# The density of NbN (NiAs type) and the share of Nb replaced by Ta that delivers it

We set out to find which share of Nb replaced by Ta gives NbN (NiAs type) a density of 13.0 g/cm³, within 0.5 g/cm³, by calculating with PET-OMat-S in UPET. Only certain settings are open to the calculations here, namely 0, 16.7, 50, 83.3 and 100 %.

Starting at 83.3 %, we obtain 13.9 g/cm³. The result lies above the target. To learn which way to move, we need a second point, so the next run is at 100 %. It comes out at 15.1 g/cm³. That was the wrong direction, so the next run is on the other side, at 50 %, and gives 11.6 g/cm³. No setting meets the target of 13.0 g/cm³. It lies between the values for the adjacent settings 50 % and 83.3 %, and both fall outside the tolerance. 83.3 % comes closest, with 13.9 g/cm³. A simple linear interpolation puts the crossing point at around 70 %.